Searching crystals of space group Imm2 for a wanted volume per atom

In this exercise, the volume per atom of 12 crystals of space group Imm2 is calculated one at a time with optB88-vdW in CP2K until one comes within 0.60 Å³ of 10.86 Å³. The mean atomic mass of each candidate is already known and is listed below:

| candidate | mean atomic mass (u) |
|---|---|
| WMo3Te8 | 124.4 |
| Ti2NbCN2 | 38.1 |
| W3MoS8 | 75.3 |
| Hf2NbCN2 | 81.7 |
| Zr2NbCN2 | 52.6 |
| SiC | 20.0 |
| AlPd3Pb2Br2 | 115.1 |
| GaIn2P3 | 65.4 |
| Al2GaAs3 | 58.1 |
| P3N5 | 20.4 |
| Ge3PbSe2S2 | 80.9 |
| Al5As4P | 46.6 |

In earlier results for crystals of space group Imm2, crystals with a higher mean atomic mass mostly show a larger volume per atom. That is the rule used here to select candidates.

1. The first candidate is Al5As4P, with a volume per atom of 22.98 Å³.
2. Too high. A lower mean atomic mass is needed, so SiC (20.0 u) is next, giving 10.93 Å³.

The search among the candidates therefore ends with this crystal, whose result lies within the tolerance.